### Adjustment of the mean nearest-neighbour distance of ZrHf2Ti3H6 (Pm) by strain along [001] under uniaxial stress

At which strain along [001] under uniaxial stress does the mean nearest-neighbour distance of ZrHf2Ti3H6 (Pm) come to 1.9207 Å, to within 0.0005 Å? Calculations with SevenNet-0 in SevenNet 0.13.0 are used to answer this. Calculations are available only at the following settings: -1.2, 0, +1.2 and +2.4 %.

The first run, at 0 %, gives 1.9139 Å.
So far the result is too low. It is known that stretching a crystal usually moves its atoms apart. The search therefore moves to +2.4 %, which yields 1.9207 Å.
This is close enough to the target of 1.9207 Å to satisfy the tolerance. The search therefore ends, having required two runs.